At which pressure does the mean nearest-neighbour distance of NaSbF6 (Fm-3m) come to 1.923 Å, within 0.002 Å? We answer this with LDA calculations in CP2K 2026.2. We can only run the calculation at 0, 1.5, 3 and 6 GPa.

The first run, at 0 GPa, gives 1.945 Å. The value so far is too high. Since pressure usually brings the atoms closer together, the next setting to try is 1.5 GPa, which gave 1.933 Å. A straight line through the last two runs reaches the target at about 2.8 GPa. The nearest available setting is 3 GPa, which gives 1.923 Å. With that, the result is within the tolerance and the search is done.

The table below lists every run from this section in the order it was carried out.

```
pressure (GPa),mean nearest-neighbour distance (Å)
0,1.945
1.5,1.933
3,1.923
```